Target: an effective hole mass of 0.433 mₑ, within 0.040 mₑ, among 10 crystals that contain thallium. Calculations run one candidate at a time, with PBE in GPAW. Structures were relaxed beforehand with PBEsol. From earlier calculations, band gap for each candidate is as follows.

```
candidate           band gap (eV)
TlNiAgF4 (I4mm)              0.78
TlSbI4 (Cmmm)                0.51
Tl2SnSe3 (P-1)               0.61
AlGaTlP3 (Imm2)              0.95
Al2TlAgF8 (I4/mmm)           3.05
TlAsI4 (Cmmm)                0.31
TlBiI4 (Cmmm)                0.81
Cs2ScTlCl6 (Fm-3m)           3.29
Tl3AsS3 (R3m)                0.77
TlCl (Cmcm)                  2.23
```

The choice follows earlier results for crystals that contain thallium: those with a larger band gap mostly have a larger effective hole mass as well. First candidate: TlAsI4, with an effective hole mass of 0.269 mₑ. That is below the target, so the next candidate should have a larger band gap: Tl3AsS3, whose band gap is 0.77 eV. It gives 0.382 mₑ. A straight line through the last two results puts the target at a band gap of about 0.98 eV. Of those left, AlGaTlP3 comes nearest (0.95 eV) and gives 0.183 mₑ. Contrary to the rule of thumb, AlGaTlP3 moved away from the target, so the band gap is not all that matters. The search continues. To raise the result, the next crystal has a larger band gap: TlCl, at 2.23 eV. Its calculation gives 0.461 mₑ. This is the crystal sought, and the search ends.